Screening crystals with the spinel structure that contain selenium by mean nearest-neighbour distance

The aim is a crystal with a mean nearest-neighbour distance of 2.609 Å, within 0.010 Å, chosen from 10 crystals with the spinel structure that contain selenium. Candidates are calculated one by one with PBE in VASP 6.6.1.

I already know the mean atomic mass of all candidates. Here it is:

```
candidate,mean atomic mass (u)
CaY2Se4,76.25
Mn2ZnSe4,70.16
Y2CdSe4,86.59
Y2MgSe4,74.00
Y2MnSe4,78.38
V2ZnSe4,69.02
In2CdSe4,93.99
Cr2CuSe4,69.06
Ga2CdSe4,81.11
Al2CdSe4,68.89
```

Within crystals with the spinel structure that contain selenium, earlier results point to a trend: the mean atomic mass and the mean nearest-neighbour distance mostly increase together. I choose the next candidate with this in mind. For CaY2Se4, the first candidate, I find 2.844 Å. That is too high, so I turn to a crystal with a lower mean atomic mass: Al2CdSe4, at 68.89 u. It gives 2.603 Å. This is near enough to 2.609 Å, and I take this crystal as the one sought.